## Searching crystals of four elements for a wanted band gap

The aim is to find, among 11 crystals of four elements, one with a band gap of 2.36 eV, within 0.07 eV. We calculate the band gap for one candidate at a time with B3LYP in PySCF. Before these calculations, all structures had been relaxed with r2SCAN.

The candidates and their known values of mean atomic mass are listed below.

| candidate | structure | mean atomic mass (u) |
|---|---|---|
| Ge2Sn2TeSe3 | P4/mmm | 93.4 |
| AlGa2BAs4 | Cm | 59.6 |
| GeSnTeSe | Cm | 99.5 |
| Sn2Pb2TeSe3 | P4/mmm | 127.0 |
| AlGa2BP4 | Cm | 37.6 |
| Cd2SiGeAs4 | I-4 | 78.2 |
| Cu2ZnSnS4 | I-4 | 54.9 |
| AlGaIn2As4 | P-42m | 78.3 |
| Ge3TeSeS | P3m1 | 76.1 |
| CsSnIBr2 | P4/mmm | 107.7 |
| Al2Ga2SbAs3 | Cmm2 | 67.5 |

Earlier results for crystals of four elements show that those with a higher mean atomic mass mostly have a smaller band gap. This helps decide which candidate to try next.

A first calculation for CsSnIBr2 gives a band gap of 1.51 eV.

That is too low, so next comes a crystal with a lower mean atomic mass: Cd2SiGeAs4, at 78.2 u. It gives 1.08 eV.

The rule of thumb fails for Cd2SiGeAs4, whose result is further from the target. So the mean atomic mass alone isn't enough, and the search continues. Since that is too low, we pick AlGa2BP4, whose mean atomic mass is lower at 37.6 u. Its result is 2.37 eV.

So this is the crystal we were looking for.